Calculations with LDA, performed in VASP, are used to determine the pressure at which Sr2TiSnO6 (P4/mmm) attains a band gap of 3.09 eV, within 0.01 eV. No settings other than 0, 4, 8 and 16 GPa are accessible to calculation.

A first calculation at 0 GPa gives a value of 2.95 eV.

The value from the first run was too low, and that run already used an extreme setting. So the search can only go one way. 8 GPa comes next and gives 3.09 eV.

As this is within the tolerance of the target value, no further runs were made. The search required two runs.